## Finding the share of Si replaced by Ge that gives SnSiO4 (P2) a chosen density

Here the task is to find the share of Si replaced by Ge that brings the density of SnSiO4 (P2) to 4.008 g/cm³, with a tolerance of 0.040 g/cm³. The runs are done with PBE in VASP 6.6.1. Runs are possible at 0, 33.3, 66.7 and 100 %, and at no other settings.

My first calculation is at 66.7 %. It gives 3.924 g/cm³. This falls short of the target. To see which way the value moves, I add a run at 0 % and get 3.538 g/cm³.

The value moved the wrong way. I try 100 %, on the opposite side, and obtain 4.129 g/cm³. The search stops here without success. The results for 66.7 % and 100 % enclose 4.008 g/cm³, but both fall outside the tolerance. Of the two, 66.7 % comes closest with 3.924 g/cm³. A linear estimate between them gives about 80 %.